At which share of Sr replaced by Mg does the mean nearest-neighbour distance of SrO (rock salt) come to 2.410 Å within 0.010 Å? This was determined from a series of rigid-ion Morse calculations performed with LAMMPS 22 Jul 2025. Runs are available at 0, 25, 50 and 75 % and at no other settings.

A calculation at 0 % gives a value of 2.573 Å. Since the first run was made at an extreme setting and the value obtained was too high, the remaining settings all lie on one side. Of these, 50 % is the next, and it gives 2.409 Å. With the target of 2.410 Å now matched within the tolerance, the search ends after two runs. Interpolation between the calculated points suggests that exactly 2.410 Å corresponds to approximately 49.7 %.